# Searching crystals of space group P2_1/c for a wanted minimum direct gap

We look for a minimum direct gap of 4.3 eV, within 0.1 eV, among 12 crystals of space group P2_1/c. The minimum direct gap is calculated with PBEsol in VASP, one candidate at a time.

Each candidate comes with a known mean atomic mass, listed here:

| candidate | mean atomic mass (u) |
|---|---|
| Sr2ZnWO6 | 52.05 |
| CaLa2SnO6 | 53.26 |
| CaGa2As2 | 65.87 |
| LuPO4 | 44.99 |
| TiSe2O6 | 33.53 |
| FeSbS | 69.89 |
| HfS2 | 80.87 |
| PbS2O5 | 43.91 |
| Sc2ZnSiO6 | 27.94 |
| NiHgO2 | 72.82 |
| KAgO2 | 44.74 |
| RuSbTe | 116.81 |

To choose, we use what earlier results show for crystals of space group P2_1/c. Those with a higher mean atomic mass mostly have a smaller minimum direct gap.

The first candidate is CaGa2As2. Its minimum direct gap comes out as 1.1 eV.

That is too low. So next we pick a crystal with a lower mean atomic mass: Sc2ZnSiO6, at 27.94 u. It gives 4.3 eV.

That is close enough to 4.3 eV. This crystal is the one we wanted.